Among 13 crystals that contain silicon, which one reaches a minimum direct gap of 3.526 eV, to within 0.200 eV? Candidates are calculated one by one with HSE06 in VASP. The crystal structures had been relaxed with PBE before these calculations. For all candidates the mean atomic mass is known in advance:

| candidate | structure | mean atomic mass (u) |
|---|---|---|
| SnSiO4 | C222_1 | 35.1 |
| SiCO4 | P-6m2 | 17.3 |
| SiGe | Imm2 | 50.4 |
| HfSiGeO6 | P2 | 41.7 |
| SiSnC2 | P6_3mc | 42.7 |
| SnSiO4 | R-3m | 35.1 |
| Si3Ge | P-4m2 | 39.2 |
| SiGeO4 | P-3m1 | 27.5 |
| TiSi2O6 | C2/c | 22.2 |
| Si3CO8 | C2 | 18.7 |
| HfSiN2O | Cm | 50.1 |
| ZrSiO4 | Cmmm | 30.6 |
| HfSi2SnO8 | Pmmm | 40.1 |

Earlier results for crystals that contain silicon show that those with a higher mean atomic mass mostly have a smaller minimum direct gap. This guides the choice of the next candidate. Starting with SiCO4, the minimum direct gap is 7.415 eV. The result is above the target. I turn to a crystal with a higher mean atomic mass, HfSi2SnO8 (40.1 u), which gives 3.481 eV. That matches the target of 3.526 eV, and the search stops after two runs.